A step-by-step screen of films with (110) faces for a wanted work function

Our question is which of 11 films with (110) faces has a work function of 4.3 eV, allowing a tolerance of 0.1 eV. We calculate the work function with PBE in CP2K, one candidate after another.

For each candidate we also know the mean nearest-neighbour distance from previous calculations. These values are collected in the following table.

```
candidate,crystal structure,film,mean nearest-neighbour distance (Å)
LaPtGe(110),I4_1md,7.6 Å,2.6876
NbSbO2(110),–,"8 Å, Sb at the surface",2.0512
Al2In3P5(110),–,"10 Å, Al at the surface",2.5780
TaW3(110),Fm-3m,9.0 Å,2.7027
PdIr(110),P4/mmm,3.9 Å,2.5863
YInN2(110),P4/mmm,4.8 Å,2.3005
Al4Ni(110),I4/m,17.3 Å,2.5527
NiPtSiGe(110),P4mm,4.7 Å,2.4507
Pt(110),fcc,7.0 Å,2.6884
ZrHfC2(110),P4/mmm,11.6 Å,2.2847
TiV2W(110),Heusler,8.7 Å,2.5712
```

We can let earlier results guide the search. Among films with (110) faces, those with a larger mean nearest-neighbour distance have mostly also shown a larger work function.

A first calculation for TaW3(110) gives 4.8 eV. To bring the value down toward the target, we pick a crystal with a smaller mean nearest-neighbour distance, namely Al4Ni(110) with 2.5527 Å. It yields 4.3 eV. We have found a suitable crystal: Al4Ni(110), with 4.3 eV, after two runs in total.